Problem: at which share of Ge replaced by Sn does the mean nearest-neighbour distance of SiGe3 (P-4m2) reach 2.482 Å, to within 0.010 Å? We answer this with r2SCAN calculations in the unnamed code. Keep in mind that calculations are available only at 0, 33.3, 50, 83.3 and 100 %, so the answer has to be one of these settings.

At 50 %, the first calculation yields 2.510 Å.

Since the result lies above the target and a single run shows no trend, we add a run at 33.3 %. It gives 2.478 Å.

This meets the target of 2.482 Å within the tolerance, so no further runs are needed.